Question: which of 12 crystals that contain hydrogen has a Fermi velocity of 11.28 ×10⁵ m/s, within 0.20 ×10⁵ m/s? Fermi velocity was calculated one candidate at a time with PBEsol in CP2K. The table lists the mean nearest-neighbour distance for each candidate, from previous calculations.

```
candidate,structure,mean nearest-neighbour distance (Å)
LuH2,fluorite,2.14
Cr2HF,P-4m2,1.82
Zr2HC,R-3m,2.30
Hg2H,CdI2 type,2.42
Hf2HC,R-3m,2.27
TiH2,fluorite,1.90
ZrH,P4_2/mmc,2.04
Ti2HC,R-3m,2.12
NbH,I4/mmm,1.93
TiMoH,Amm2,1.92
TaVH,Cm,1.82
ScH2,fluorite,2.04
```

For crystals that contain hydrogen, previous results show a trend: larger mean nearest-neighbour distance, mostly higher Fermi velocity. The choice of candidates follows it.

First candidate: TiH2, with a Fermi velocity of 1.95 ×10⁵ m/s.

That is below target. Next is Zr2HC, with a larger mean nearest-neighbour distance of 2.30 Å. Result: 4.31 ×10⁵ m/s.

Below target, so the next candidate has a larger mean nearest-neighbour distance: Hg2H at 2.42 Å. It gives 11.16 ×10⁵ m/s.

That is close enough to 11.28 ×10⁵ m/s to be within the tolerance, so this crystal is the one sought.